# Which of the crystals of space group Imm2 has the wanted maximum zone-centre phonon frequency without LO shift

Using PET-MAD-S 1.6 in UPET, I went through 8 crystals of space group Imm2 one at a time to find one with a maximum zone-centre phonon frequency without LO shift of 406.07 cm⁻¹, allowing 20.00 cm⁻¹. The bulk modulus of each candidate was already known from earlier calculations:

```
candidate   bulk modulus (GPa)
GaIn2As3                 57.10
B3PN2                   254.70
Si4GePb                  69.18
GaIn2Sb3                 43.82
HfTaNbC3                257.14
GaIn2N3                 151.47
Zn3CdHgSe5               55.02
GaIn2P3                  68.60
```

Among crystals of space group Imm2, earlier results showed bulk modulus and maximum zone-centre phonon frequency without LO shift mostly rising together: a higher bulk modulus usually meant a higher maximum zone-centre phonon frequency without LO shift. This guided the choice. First I calculated GaIn2As3. Its maximum zone-centre phonon frequency without LO shift was 241.28 cm⁻¹. That was too low, so I took a crystal with a higher bulk modulus next: GaIn2N3, with a bulk modulus of 151.47 GPa. It gave 629.55 cm⁻¹. That was too high, so I took a crystal with a lower bulk modulus next: Si4GePb, with a bulk modulus of 69.18 GPa. It gave 466.87 cm⁻¹. Since the value was too high, I went for GaIn2P3, with a lower bulk modulus of 68.60 GPa. It came out at 357.90 cm⁻¹. After four runs, I stopped the search with nothing found. The target was 406.07 cm⁻¹. The results and the search rule put the wanted bulk modulus between 68.60 GPa and 69.18 GPa, and no candidate left untried had a bulk modulus there. The nearest we got was GaIn2P3, with 357.90 cm⁻¹.